At which pressure does the lattice parameter a of CaGa5 (F-43m) reach 7.886 Å, within 0.005 Å? Calculations with PBE in VASP answer this. Runs are possible only at 0, 0.5, 1 and 2 GPa.

The search starts at 0 GPa with a result of 7.917 Å. So far the value is too high. Given that pressure usually shortens the lattice parameters, 1 GPa is run next and produces 7.863 Å. The linear estimate from the last two runs is about 0.57 GPa. The next run uses the nearest available setting, 0.5 GPa, and gives 7.889 Å. That is close enough to 7.886 Å, and no further runs are made.